Among 9 crystals of three elements, the task is to find one with an effective hole mass of 0.42 mₑ, within 0.05 mₑ. Candidates were run with mTASK in VASP, one by one. Be aware that the structures were not relaxed with the same method. The relaxation was done earlier with HSE06.

The minimum direct gap of each candidate is known from earlier calculations and listed below.

```
candidate         structure  minimum direct gap (eV)
Hf2CN4                P-3m1                     3.69
ScAgO2                 R-3m                     4.10
CdSiP2                I-42d                     2.35
LiScO2                 R-3m                     6.61
Ag2SiTe3             Cmc2_1                     1.47
Zn2SiO4                Cmmm                     3.60
ScAuO2                 R-3m                     3.05
TaAgO3     cubic perovskite                     3.09
Ba3SnO4                Amm2                     3.66
```

For crystals of three elements, previous calculations suggest a simple rule: where the minimum direct gap is larger, the effective hole mass is mostly larger. The next candidate is picked accordingly.

First in line is CdSiP2. Its effective hole mass is 0.35 mₑ.

Too low, so we looked for a larger minimum direct gap. The choice is ScAuO2, whose minimum direct gap is 3.05 eV, and the result is 0.42 mₑ.

The search is finished: this is the crystal that was sought, found after two runs.